## Setting the mean nearest-neighbour distance of GaAs (zinc blende) by varying the biaxial strain in the (001) plane

Calculations with MACE-MPA-0 in MACE are used to find a biaxial strain in the (001) plane for GaAs (zinc blende). At that setting, the mean nearest-neighbour distance should equal 2.473 Å within 0.001 Å. The choice of setting is limited. A run can be made at -3, -2, -1 and 0 % only.

The first setting is 0 %. It gives 2.485 Å. The current value is too high. We recall that stretching a crystal usually moves its atoms apart. This points to -1 % as the next setting, and the calculation gives 2.478 Å.

A straight line through the last two runs reaches the target at about -1.7 %. The nearest available setting is -2 %. It gives 2.473 Å. This is within the tolerance. No further run is needed.